Problem: find the thickness of a film with (100) faces at which the electron affinity of TeO3 (Pnma) reaches 7.728 eV within 0.050 eV. The electron affinity is calculated with RPBE in GPAW. Crystal structures were relaxed beforehand with PBE. Calculations are available only at the following settings: 5.3, 7.9, 10.6 and 13.2 Å.

The first run, at 10.6 Å, gives 7.905 eV. Too high. With one point the direction is undetermined, so the next run is at 5.3 Å: 7.086 eV. With the target enclosed between the values at 5.3 Å and 10.6 Å, the next setting is 7.9 Å, which lies between them. It yields 7.709 eV. The tolerance is met, and no further runs are needed. The search took three runs.